Choice of shear strain between [001] and [100] for a target basal-plane lattice thermal conductivity at 300 K in Al3Sb2P (I-4m2)

Task: find the shear strain between [001] and [100] that brings the basal-plane lattice thermal conductivity at 300 K of Al3Sb2P (I-4m2) to 31.38 W/(m K) (tolerance 0.04 W/(m K)). Method: PET-MAD-S 1.6+D3(BJ), program: UPET 0.3.1. The calculations are restricted to the settings 0, +1.12, +2.25 and +3.38 %.

A first calculation at +3.38 % returns 30.86 W/(m K). The first run, made at the end of the available range, gave too low a value. This leaves the settings on one side only. Of these, +1.12 % is next, and it yields 31.51 W/(m K). The target is enclosed by the runs at +1.12 % and +3.38 %. At +2.25 %, between them, the value is 31.31 W/(m K). Between +1.12 % and +2.25 % there is no further setting, and the target 31.38 W/(m K) falls between their results. Neither is within the tolerance. The best available setting is +2.25 %, which gives 31.31 W/(m K). Interpolating linearly gives an estimate of about +1.9 %.

All runs are summarised below, in the order of execution.

| strain (%) | basal-plane lattice thermal conductivity at 300 K (W/(m K)) |
|---|---|
| 3.38 | 30.86 |
| 1.12 | 31.51 |
| 2.25 | 31.31 |